Runs with PBEsol in SIESTA are used to find the biaxial strain in the (001) plane at which SrLaCuO4 (I4mm) reaches a density of states near the Fermi level of 0.33 states/eV per atom. A deviation of up to 0.01 states/eV per atom is accepted. We can run at -3, -1.5, 0, +1.5 and +3 %. No other settings are possible.

At 0 %, the first run yields 0.26 states/eV per atom.

The value is too low. With one point the direction is unclear. At +3 %, the second run gives 0.23 states/eV per atom.

The result moved away from the target. Reversing the direction, we run at -1.5 % and get 0.29 states/eV per atom.

A straight line through the last two runs reaches the target at about -4.5 %. The nearest available setting is -3 %. It gives 0.33 states/eV per atom.

This is within the tolerance of the target, 0.33 states/eV per atom. The search ends here, after four runs.